## The volume per atom of GaIn3As4 (P-43m) and the biaxial strain in the (001) plane needed to reach a given value

We now ask at which biaxial strain in the (001) plane the volume per atom of GaIn3As4 (P-43m) reaches 27.056 Å³, to within 0.050 Å³, and we answer this with calculations using PBE+D3 in VASP 6.6.1. The only settings at which we can run the calculation are -1.5, 0, +1.5 and +3 %.

The first run, at +3 %, gives 28.137 Å³. So far the result is too high. Physics tells us that stretching a crystal usually gives it more volume, and following that hint we move to 0 %, where the value comes out at 27.449 Å³. By a linear estimate from the last two runs, the target should lie at about -1.7 %. The run at -1.5 %, the nearest setting available, gives 27.063 Å³. That falls within the tolerance, so no further runs are needed, and the search is complete after three runs.